# Adjusting biaxial strain in the (001) plane to reach a chosen mean nearest-neighbour distance in B4PN3 (Cm)

I wanted to find the biaxial strain in the (001) plane at which the mean nearest-neighbour distance of B4PN3 (Cm) reaches 1.6373 Å, within 0.0020 Å, using PET-OMat-S calculations in UPET. I can only run calculations at the following settings: -1.5, -0.75, 0, +0.75 and +1.5 %.

I began with a run at 0 %, which gave 1.6262 Å. The value so far is too low. Since stretching a crystal usually moves its atoms apart, I moved to +1.5 %, which gave 1.6423 Å. A straight line through the last two runs reaches the target at about +1.03 %. The nearest available setting is +0.75 %, which gave 1.6344 Å. This search stops without a setting that meets the tolerance. The target of 1.6373 Å falls between the results of the adjacent settings +0.75 % and +1.5 %, and neither is close enough. The best available is +0.75 %, which gave 1.6344 Å. A linear estimate between them places the target at about +1.03 %.